The task is to find the share of S replaced by Te that gives LaS (rock salt) a lattice parameter a of 5.756 Å, to within 0.030 Å. The lattice parameter a is calculated with LDA in Quantum ESPRESSO 7.5. Calculations can be run only at the settings 0, 25, 50, 75 and 100 %.

At 50 %, the calculation yields 6.095 Å.

The value exceeds the target. To learn the direction, we try 0 %, which gives 5.770 Å. With this result the target is met within the tolerance. In total the search took two runs.